# Screening crystals that contain aluminium for a chosen volume per atom

The search covers 9 crystals that contain aluminium, looking for a volume per atom of 18.5 Å³ within 0.7 Å³. I calculated the volume per atom for one candidate at a time, with r2SCAN in VASP. The mean atomic mass of every candidate was known beforehand. Here it is:

| candidate | structure | mean atomic mass (u) |
|---|---|---|
| Al2Ga4As5P | P1 | 62 |
| Al3In2As4P | Cm | 64 |
| Al2O3 | Cmcm | 20 |
| Al2GaInN4 | Cm | 37 |
| Ga3AlN4 | P-43m | 37 |
| LaScAl2O6 | I-42m | 33 |
| Cr5AlSi4 | P4/mmm | 40 |
| AlGaInSb2As | Pm | 88 |
| Zn2AlCuTe4 | I-4 | 91 |

Among crystals that contain aluminium, a higher mean atomic mass has mostly gone with a larger volume per atom in earlier results. I used that to guide the choice.

I started with Zn2AlCuTe4, which gives 28.0 Å³.

The result is above the target. I therefore moved to a crystal with a lower mean atomic mass, namely Al2Ga4As5P (62 u), which gives 22.4 Å³.

A linear estimate from the last two runs gives a mean atomic mass of roughly 42 u. The nearest crystal still available is Cr5AlSi4 (40 u), with a result of 12.4 Å³.

So the search ends here with no hit. It is worth seeing how that conclusion is reached. The results and the guiding rule together say the wanted crystal should have a mean atomic mass between 40 u and 62 u, and when I checked the candidates we had not run yet, none of them fell between those values. The closest result was Al2Ga4As5P's, at 22.4 Å³.